Matching a target volume per atom in AlH3 (R-3c) by varying the pressure

For AlH3 (R-3c), a volume per atom of 7.510 Å³ is wanted, within 0.050 Å³. The pressure that gives it is found from PET-MAD-S 1.6+D3(BJ) calculations in UPET. Only the settings 0, 1.5, 3 and 4.5 GPa are available for runs.

A first run at 1.5 GPa gives 7.800 Å³. The present value is too high. The side to search is set by a known relation: pressure lowers the volume per atom. Accordingly 4.5 GPa is used. It yields 7.251 Å³. By a linear estimate, about 3.1 GPa is needed. This is rounded to 3 GPa. There, 7.511 Å³ is obtained. The tolerance is met, so no further runs are needed.